Which of these 8 crystals that contain barium comes to an effective hole mass of 1.0 mₑ, within 0.1 mₑ? Each is calculated in turn with PBEsol using Quantum ESPRESSO 7.5.

Earlier calculations give the band gap of each candidate:

<table>
<tr><th>candidate</th><th>band gap (eV)</th></tr>
<tr><td>Ba2AuN (R3m)</td><td>0.814</td></tr>
<tr><td>BaW2PbO8 (I-4)</td><td>3.626</td></tr>
<tr><td>Ba3MgO4 (Pm-3m)</td><td>0.517</td></tr>
<tr><td>BaAgSF (P4/nmm)</td><td>1.447</td></tr>
<tr><td>Ba2MgB2O6 (R-3m)</td><td>4.794</td></tr>
<tr><td>Ba3Y2O5F2 (I4/mmm)</td><td>3.704</td></tr>
<tr><td>BaSnO2 (P2_1/c)</td><td>1.406</td></tr>
<tr><td>BaPb3F8 (Pm-3m)</td><td>4.448</td></tr>
</table>

Within crystals that contain barium, earlier results link a larger band gap to a larger effective hole mass in most cases. This points the search to the next candidate. The first candidate is Ba3MgO4, with an effective hole mass of 0.8 mₑ. Since the value falls short of the target, Ba2AuN follows, with a larger band gap of 0.814 eV. It yields 0.9 mₑ. The search stops here, since this crystal meets the requirement. It took two runs.